Which of the films with (010) faces has the wanted ionisation energy?

Using LDA in SIESTA, we calculate the ionisation energy of 10 films with (010) faces one at a time until one comes to 5.02 eV, within 0.09 eV. The geometries were not relaxed in this step, but earlier with PBEsol.

The table below gives the band gap for each candidate, as obtained in earlier calculations.

```
candidate	crystal structure	film	band gap (eV)
Pb5SeS4(010)	Immm	5.9 Å	1.4
Si5Sn(010)	Imm2	11.9 Å, H-capped	0.5
Ge2TeS(010)	Cm	8.0 Å	0.7
Hg4TeSeS2(010)	Cm	6.5 Å	1.1
SiGeN2O(010)	Cc	8.5 Å	2.3
Ga3AlN4(010)	Cm	6.3 Å	2.1
AlBN2(010)	Cm	5.4 Å	2.2
Mg2SeS(010)	Pmmn	16.0 Å	1.8
Mg4ZnO5(010)	Immm	8.4 Å	3.0
NbAlO4(010)	Pnc2	11.5 Å	2.9
```

For films with (010) faces, earlier results suggest that the ionisation energy is mostly higher where the band gap is larger. We let this guide the search.

We start with NbAlO4(010), which gives 7.43 eV. Too high, so we move to a smaller band gap and try Si5Sn(010) (0.5 eV). Its result is 4.40 eV. The straight line through the last two results meets the target at a band gap of about 1.0 eV, so Hg4TeSeS2(010), with 1.1 eV, comes next. It gives 5.37 eV. A linear estimate from the last two results places the target near a band gap of 0.9 eV. The closest remaining candidate is Ge2TeS(010), at 0.7 eV, which gives 4.97 eV. Its value matches the target of 5.02 eV within the tolerance, so this is the crystal the search was meant to find.